**A target c-axis lattice thermal conductivity at 300 K among crystals that contain aluminium**

Which of 10 crystals that contain aluminium has a c-axis lattice thermal conductivity at 300 K of 30.74 W/(m K), within 1.00 W/(m K), is determined by calculating the c-axis lattice thermal conductivity at 300 K for one candidate at a time with PET-OMAD-S in UPET.

Earlier calculations give the transverse speed of sound of every candidate, as listed in the following table.

```
candidate,structure,transverse speed of sound (km/s)
GaAlSb2,P3m1,2.3
Al2InN3,I-4m2,4.1
Al2GaAs3,P3m1,2.9
AlIn3Sb4,P3m1,2.0
Al3In2As2P3,R3m,2.9
AlIn3As4,P3m1,2.2
AlIn3P4,P3m1,2.7
Al2Ga4Sb3P3,P3m1,2.6
AlIn2As3,P3m1,2.3
Al4SbAs3,I-42m,3.0
```

Among crystals that contain aluminium, a higher transverse speed of sound has mostly gone with a higher c-axis lattice thermal conductivity at 300 K in earlier results. The choice of candidate is guided by this. Calculation of the first candidate, Al4SbAs3, yields 34.09 W/(m K). As the last value lies above the target, Al2GaAs3, with a lower transverse speed of sound of 2.9 km/s, follows. It yields 30.18 W/(m K). This is the crystal that was looked for. The search is concluded after two runs.